**Searching crystals with the rock-salt structure for a target shear modulus**

The question is which of 8 crystals with the rock-salt structure has a shear modulus of 31.51 GPa, to within 1.00 GPa. We answer it with PET-MAD-S 1.6+D3(BJ) calculations in UPET, one candidate at a time.

For each candidate, the mean nearest-neighbour distance is known from earlier calculations and appears in the table below.

| candidate | mean nearest-neighbour distance (Å) |
|---|---|
| CaSe | 2.952 |
| SrSe | 3.116 |
| MgTe | 2.952 |
| SrS | 3.008 |
| SrO | 2.572 |
| CaS | 2.835 |
| MgS | 2.588 |
| SrTe | 3.324 |

We rely on earlier results for crystals with the rock-salt structure, in which a larger mean nearest-neighbour distance mostly accompanies a lower shear modulus, to select among the candidates.

For MgTe, the first candidate, we obtain a shear modulus of 32.62 GPa. Being above the target, this points to a crystal with a larger mean nearest-neighbour distance, and SrS, at 3.008 Å, yields 36.13 GPa. The result for SrS moves away from the target, against the rule of thumb, so mean nearest-neighbour distance alone does not determine the outcome. We continue the search. Since the result is too high, the next candidate has a larger mean nearest-neighbour distance. For SrSe (3.116 Å), we obtain 31.59 GPa. With this result, the search finds the crystal that matches the target of 31.51 GPa.